Goal: find a crystal among 14 crystals that contain tin with a minimum direct gap of 3.137 eV ± 0.100 eV. Each candidate gets its own G0W0@PBE run in ABINIT. All structures come from an earlier relaxation with PBEsol. The candidates, with their mean atomic mass, which is known already:

| candidate | mean atomic mass (u) |
|---|---|
| HfSnO4 (P-4m2) | 60.2 |
| Si3Sn (R3m) | 50.7 |
| CsSnI2Br (P4/mmm) | 117.1 |
| SnSiO4 (F-43m) | 35.1 |
| SnSiO4 (Cmmm) | 35.1 |
| Si2SnC3 (P3m1) | 35.2 |
| SiSn (wurtzite) | 73.4 |
| HfSnO4 (Cmmm) | 60.2 |
| KSnAs (P6_3mc) | 77.6 |
| CsLiSnN2 (P-4m2) | 57.3 |
| SnO2 (P4_2/mnm) | 50.2 |
| SnSiO4 (P-4m2) | 35.1 |
| SnPbO3 (P4mm) | 74.8 |
| NbCoSn (half-Heusler) | 90.2 |

The choice leans on earlier results for crystals that contain tin, where a higher mean atomic mass has mostly meant a smaller minimum direct gap. Starting with SnO2, the calculated minimum direct gap is 2.436 eV. That's too low, so next is a crystal with a lower mean atomic mass: Si2SnC3, at 35.2 u. It gives 3.152 eV. That is the one. Finished after two runs.